There are 10 crystals of three elements to choose from. We want one with a maximum atomic spin moment of 1.05 μB, give or take 0.04 μB. We calculate one candidate at a time with MS2 in GPAW. Before these calculations, the structures had been relaxed with a different method, PBE+D3(BJ).

The table below lists the density of states near the Fermi level of each candidate. These values come from earlier calculations.

| candidate | structure | DOS within 0.2 eV of the Fermi level (states/eV per atom) |
|---|---|---|
| MoAsF | P-6m2 | 0.606 |
| VAsBr | P3m1 | 0.357 |
| TaVTe4 | P2/m | 0.426 |
| VAsCl | P3m1 | 0.476 |
| NbVS4 | P-6m2 | 0.449 |
| VMoS4 | P-6m2 | 0.145 |
| ReTeSe | P-6m2 | 0.871 |
| ReWSe4 | P-6m2 | 0.566 |
| MoSbF | P-6m2 | 0.688 |
| MoPF | P-6m2 | 0.645 |

Earlier results for crystals of three elements show a trend. Those with a higher density of states near the Fermi level mostly have a smaller maximum atomic spin moment. I used this to choose the next candidate.

We start with NbVS4. The result is 0.90 μB. That value is too low. We move to a lower density of states near the Fermi level and take VAsBr, whose density of states near the Fermi level is 0.357 states/eV per atom. The result is 1.04 μB. This result is within the tolerance, so the search is over. This is the crystal we wanted.